We seek the biaxial strain in the (110) plane at which Sr2ZrSnO6 (P4/m) has an in-plane stress of 1.6 GPa, to within 0.4 GPa. The answer comes from rigid-ion Morse calculations run in LAMMPS. Calculations are available only at -1, -0.5, +0.5 and +1 %.

At −0.5 %, the first calculation gives −1.9 GPa.

So far the value is too low. The relevant fact is that more stretching needs more tensile stress. Accordingly, +0.5 % is tried next. Its result is 1.8 GPa.

This lies within the tolerance of the target, and the search ends.